Crystals that contain indium with a given elastic constant C12

Target: an elastic constant C12 of 39.49 GPa (within 4.00 GPa) among 11 crystals that contain indium. Candidates are calculated one at a time with SevenNet-0 using SevenNet.

The table lists the mean nearest-neighbour distance of every candidate, taken from earlier calculations.

```
candidate           mean nearest-neighbour distance (Å)
Al4InBN6 (P3m1)                                    1.84
ScAlGaInSe6 (R3)                                   2.59
InB3Sb2P2 (R3m)                                    2.12
In6IrSn2O8 (Fm-3m)                                 2.18
YGa2InN4 (P-42m)                                   2.07
Sc3InN4 (R-3m)                                     2.26
InTlS2 (P6_3/mmc)                                  2.81
MgInBi (P4/nmm)                                    3.08
Sc2GaInSe6 (R3)                                    2.66
In3SbAsN (P3m1)                                    2.46
LiTi2InO6 (R3)                                     1.93
```

Earlier results for crystals that contain indium show that those with a larger mean nearest-neighbour distance mostly have a lower elastic constant C12. This trend guides the choice of candidates, and it applies only to crystals that contain indium. Al4InBN6 comes first and gives 8494.69 GPa. Above target, so a larger mean nearest-neighbour distance is needed. MgInBi, at 3.08 Å, gives 21.42 GPa. Below target, so a smaller mean nearest-neighbour distance is needed. InTlS2, at 2.81 Å, gives 31.61 GPa. A straight line through the last two results puts the target at a mean nearest-neighbour distance of about 2.60 Å. ScAlGaInSe6 comes nearest among those left (2.59 Å) and gives 60.66 GPa. A linear estimate through the last two points gives a mean nearest-neighbour distance of about 2.75 Å, so Sc2GaInSe6, at 2.66 Å, is next. It yields 53.97 GPa. No untried candidate has a mean nearest-neighbour distance between 2.66 Å and 2.81 Å, the interval indicated by the search rule and the results obtained. The search stopped after five runs. Closest value: 31.61 GPa, for InTlS2.